Let's find, for NbCoSn (half-Heusler), the biaxial strain in the (001) plane at which the in-plane stress is −4.11 GPa, allowing 0.60 GPa either way. The calculations are done with PET-OMat-S+D3(BJ) in UPET 0.3.1. Here the choice is fixed in advance: a run is possible at -1.5, -0.75, +0.75 and +1.5 % and at no other setting.

Starting with −0.75 %, the result is −2.57 GPa. So far the result is too high. We know that more stretching needs more tensile stress. That points us to −1.5 %, which comes out at −5.33 GPa. Between −1.5 % and −0.75 % the result crosses −4.11 GPa, but those are neighbouring settings and neither lands within the tolerance. We stop here. The best we have is −1.5 %, giving −5.33 GPa, and a linear estimate puts the crossing at about −1.17 %.